Which biaxial strain in the (0001) plane gives Ga4Tl4Se5S3 (P3m1) a density of 6.470 g/cm³, within 0.020 g/cm³? Runs with LDA in SIESTA 5.4.2 settle this. The available settings are -2, -1, 0, +1 and +2 %. Runs cannot be performed anywhere else.

At 0 % the result is 6.565 g/cm³. The current result is too high. Given that stretching a crystal usually lowers its density, +2 % is the sensible next choice, and it yields 6.404 g/cm³. A linear estimate from the last two runs puts the target near +1.2 %. We take the closest setting, +1 %, and obtain 6.482 g/cm³. This falls within the tolerance, which ends the search.

The following table sets out each run in turn, in the order in which the calculations were made.

| strain (%) | density (g/cm³) |
|---|---|
| 0 | 6.565 |
| 2 | 6.404 |
| 1 | 6.482 |